# Matching a wanted linear thermal expansion coefficient at 300 K within crystals of three elements

Target: a linear thermal expansion coefficient at 300 K of 18.7 ×10⁻⁶/K within 0.6 ×10⁻⁶/K, among 15 crystals of three elements. Each candidate is calculated in turn with PBEsol in Quantum ESPRESSO. Values of shear modulus for the candidates, taken from earlier calculations:

```
candidate  structure  shear modulus (GPa)
Al2GaP3        I-4m2                   48
LaAlSi        I4_1md                   59
HfAlB4          Pmmm                  147
CaPbS2        P4/mmm                   34
ZrPd2Si2      I4/mmm                   60
La2SbAs       P4/mmm                   36
BaNaP          P-62m                   24
Ti2NbB6         R-3m                  254
AlB3P4         P-43m                  102
VMoC2          P-3m1                  203
GaAlP2         P-4m2                   49
MgScAu2      Heusler                   38
LiAg2Ge      Heusler                   27
LiAl2Pt      Heusler                   68
Hf2TiN3       I4/mmm                  172
```

Earlier results for crystals of three elements show that a higher shear modulus mostly goes with a smaller linear thermal expansion coefficient at 300 K. This guides the choice among the candidates.

The search starts with MgScAu2, whose linear thermal expansion coefficient at 300 K comes out as 14.5 ×10⁻⁶/K. The result is too low, so BaNaP follows, with a lower shear modulus of 24 GPa. It yields 18.3 ×10⁻⁶/K. The value falls inside the tolerance, so the search stops with this crystal.